Calculations with PBE in Quantum ESPRESSO were performed for one candidate at a time, to identify which of 13 crystals of four elements has an effective hole mass of 0.26 mₑ within 0.06 mₑ. The candidates and their minimum direct gaps, as obtained in earlier calculations, are as follows.

| candidate | structure | minimum direct gap (eV) |
|---|---|---|
| Na3PSe2S2 | Fmm2 | 1.598 |
| MgMoPb2O6 | Fm-3m | 1.855 |
| Sc2AlInN4 | Pmmm | 0.898 |
| Mg2SiGeO6 | R3 | 4.569 |
| Zn8Te3Se4S | P3m1 | 0.312 |
| LaYSc2O6 | P-3m1 | 3.248 |
| MgZn2Hg3S6 | P3m1 | 0.319 |
| Cs2HfI3Cl3 | R3m | 2.699 |
| Sc4AlInN6 | C2 | 1.754 |
| BaSrHf2O6 | Fm-3m | 3.699 |
| Rb2ZrWCl6 | P-3m1 | 0.513 |
| BeCd2SeS2 | P3m1 | 1.467 |
| Mg2Zn5CdTe8 | R3m | 0.920 |

Earlier results for crystals of four elements show that those with a larger minimum direct gap mostly have a larger effective hole mass. This trend guided the choice of candidates. The search starts with Cs2HfI3Cl3, which gives 0.89 mₑ. The value lies above the target. BeCd2SeS2, whose minimum direct gap is smaller at 1.467 eV, was calculated next and gives 0.35 mₑ. The result is too high. The next candidate, Sc2AlInN4, has a smaller minimum direct gap (0.898 eV) and gives 0.34 mₑ. To lower the result, a candidate with a smaller minimum direct gap was selected: Rb2ZrWCl6, with 0.513 eV. It gives 1.07 mₑ. Rb2ZrWCl6 moved the result away from the target. The minimum direct gap thus does not fully govern the outcome, and the search was continued. Since the value exceeds the target, Zn8Te3Se4S was taken next because of its smaller minimum direct gap of 0.312 eV. The result is 0.25 mₑ. With this result within the tolerance, the search is complete. It required five runs.